This search finds the strain along [11-20] under uniaxial stress for which ZnSiO3 (R32) reaches a band gap of 2.91 eV, with a tolerance of 0.01 eV. Runs use PBEsol in VASP. Calculations can be set up at 0, +1.5, +3 and +4.5 % and at no other settings.

Run 1 is at +3 %: 3.00 eV.

Above target, direction unknown. Next run at 0 %: 3.18 eV.

A straight line through the last two runs reaches the target near +4.5 %. The nearest available setting, +4.5 %, gives 2.92 eV.

This is close enough to 2.91 eV. The search is complete.